**Searching crystals of two elements for a given c-axis phonon-limited resistivity at 300 K**

I have 11 crystals of two elements to choose from and want one with a c-axis phonon-limited resistivity at 300 K of 9.3 μΩ cm, within 2.0 μΩ cm. The c-axis phonon-limited resistivity at 300 K is calculated with PBEsol in the unnamed code, candidate by candidate.

For each candidate, the Drude plasma energy is known from earlier calculations and is given here.

| candidate | structure | Drude plasma energy (eV) |
|---|---|---|
| PtRu5 | P-6m2 | 7.23 |
| PdPt | P4/mmm | 7.81 |
| CuRu | WC type | 7.31 |
| Ti3C2 | P-3m1 | 3.11 |
| Al3Pt2 | P-3m1 | 5.43 |
| PtRu | WC type | 6.80 |
| Pd5Mo | P-62m | 3.11 |
| Ag2Au | R-3m | 8.48 |
| TiAg3 | P4/mmm | 5.38 |
| TaMo2 | CdI2 type | 7.67 |
| TiAg | P-3m1 | 2.97 |

Within crystals of two elements, the earlier data show that a higher Drude plasma energy usually means a lower c-axis phonon-limited resistivity at 300 K. This guides which crystal I look at next.

1. I start with TiAg, whose c-axis phonon-limited resistivity at 300 K comes out as 83.3 μΩ cm.
2. Since the value is too high, I choose a crystal with a higher Drude plasma energy, namely Ag2Au at 8.48 eV. Its result is 2.9 μΩ cm.
3. The linear estimate from the last two results is a Drude plasma energy of about 8.04 eV. Among the remaining crystals, PdPt with 7.81 eV is nearest, and its result is 8.1 μΩ cm.

That matches the target of 9.3 μΩ cm, and I stop after three runs.